The question was at which strain along [001] under uniaxial stress the volume per atom of ZrVSe2S2 (Pm) reaches 20.18 Å³, within 0.02 Å³. We answered it with PBE+D3(BJ) calculations in VASP. Only the settings -1, 0, +1 and +2 % were available for the runs.

We started at -1 %, which gave 20.05 Å³. Because stretching a crystal usually gives it more volume and the last result was too low, the next setting followed directly: +1 %. Its run gave 20.28 Å³. A straight line through the last two runs reached the target at about +0.1 %. The nearest available setting was 0 %, which gave 20.17 Å³. The value was within the tolerance, so we stopped after three runs.